Here the goal is a density of 12.295 g/cm³ for Rh (fcc), to within 0.400 g/cm³, by adjusting the share of Rh replaced by Pt. I did the calculations with r2SCAN in the unnamed code. I can only run the calculations at 0, 37.5, 62.5, 75 and 100 %, so the answer has to come from one of those settings.

I started at 37.5 % and got 15.965 g/cm³.

That is too high, and one run doesn't tell me which way to go, so I made a second run at 62.5 %. It gives 18.130 g/cm³.

That step went the wrong way, so I tried 0 %, on the other side. It gives 12.457 g/cm³.

That is within the tolerance, so I stopped there.